At which strain along [111] under uniaxial stress does the volume per atom of W (bcc) come to 15.428 Å³, within 0.008 Å³? We determine this with EAM in LAMMPS. The available settings are -2.25, -1.5, -0.75 and 0 %, and no others.

Our first run uses 0 % and returns 15.480 Å³. The value so far is too high. Since stretching a crystal usually gives it more volume, the next run moves to -0.75 %, which gives 15.428 Å³. The value falls within the tolerance, and the search concludes here.